The search covers 12 crystals that contain molybdenum, of which one with a density of states near the Fermi level of 0.73 states/eV per atom, to within 0.02 states/eV per atom, is required. Each candidate is calculated individually with LDA in Quantum ESPRESSO. Relaxation of the crystal structures was carried out in advance with PBEsol. The table below gives the mean atomic mass of every candidate, which is known in advance.

| candidate | structure | mean atomic mass (u) |
|---|---|---|
| Mn2MoSi | Heusler | 58 |
| HfMo2N3 | Immm | 69 |
| TaW2Mo3 | Pm | 139 |
| PtMo | Pmma | 146 |
| W3Mo4 | R3m | 134 |
| TiRuMo2N4 | P3m1 | 50 |
| MnMoB2 | I-4m2 | 43 |
| Ta2MoCN2 | Amm2 | 83 |
| WMoB2 | I-4m2 | 75 |
| NbMo2CN2 | P-6m2 | 54 |
| Ba2ZrMoO6 | Fm-3m | 56 |
| AgPtMo6 | Pm-3 | 110 |

For crystals that contain molybdenum, earlier results suggest that a higher mean atomic mass usually accompanies a higher density of states near the Fermi level, and the candidates are chosen with this in mind.

The first candidate is Ta2MoCN2, for which the density of states near the Fermi level comes out as 0.18 states/eV per atom.

This result is too low, so a crystal with a higher mean atomic mass is taken next: PtMo, with a mean atomic mass of 146 u. It gives 0.72 states/eV per atom.

The result matches the target of 0.73 states/eV per atom, so this crystal is the one sought.